At which biaxial strain in the (001) plane does the Drude plasma energy of ZrRu (CsCl type) reach 4.682 eV, within 0.030 eV? Calculations with PBEsol in the unnamed plane-wave code answer this. Calculations can be run at -3, -1.5, 0, +1.5 and +3 % and at no other settings.

Starting at 0 %, the result is 4.926 eV. This is too high, and one run does not show which way to go, so a second run is made at -1.5 %. It gives 5.109 eV. The linear estimate from the last two runs is about +2.0 %. The next run uses the nearest available setting, +1.5 %, and gives 4.803 eV. From a straight line through the last two results, the target lies near +2.7 %. At +3 %, the closest available setting, the result is 4.671 eV. Result at +3 %: 4.671 eV. This meets the target, and the search ends after four runs.

For reference, the runs described above are listed below in the order they were carried out.

```
strain (%)  Drude plasma energy (eV)
0                              4.926
-1.5                           5.109
1.5                            4.803
3                              4.671
```